Tuning the lattice parameter a of LaAlGe (I4_1md) by pressure

The aim is to find the pressure at which LaAlGe (I4_1md) has a lattice parameter a of 4.287 Å, to within 0.002 Å. The runs use PBEsol in VASP 6.6.1. Only the settings 0, 0.5, 1 and 1.5 GPa are available, so the search is limited to these values.

At 0 GPa, the first result is 4.308 Å. Our value is too high, and pressure usually shortens the lattice parameters. The search therefore moves to 1 GPa, where we get 4.287 Å. The run at 1 GPa gives 4.287 Å, which meets the target of 4.287 Å. The search ends here after two runs.